We are looking for a crystal among 15 crystals with the fluorite structure whose volume per atom is 26.96 Å³, to within 0.60 Å³. Each candidate is calculated with SevenNet-0 in SevenNet, one after the other. For each candidate we already know the mean atomic mass, as shown below.

\begin{tabular}{lr}
\hline
candidate & mean atomic mass (u) \\
\hline
BaF2 & 58.44 \\
ZnF2 & 34.46 \\
AuSb2 & 146.83 \\
RuSi2 & 52.41 \\
CaF2 & 26.02 \\
SrF2 & 41.87 \\
ScH2 & 15.66 \\
CaSi2 & 32.08 \\
SrH2 & 29.88 \\
MgF2 & 20.77 \\
BeF2 & 15.67 \\
AuPd2 & 136.60 \\
CoNi2 & 58.77 \\
GeO2 & 34.88 \\
WSi2 & 80.00 \\
\hline
\end{tabular}

Earlier results for crystals with the fluorite structure show that those with a higher mean atomic mass mostly have a larger volume per atom. We use this to guide the choice of candidates.

The first candidate is SrH2, and its volume per atom comes out as 16.68 Å³. The result is below the target, which points to a crystal with a higher mean atomic mass. Next is WSi2 (80.00 u), giving 16.91 Å³. This falls short of the target. A candidate with a higher mean atomic mass is needed, and AuSb2, with a mean atomic mass of 146.83 u, gives 27.15 Å³. That matches the target of 26.96 Å³ within the tolerance, and the search ends after three runs.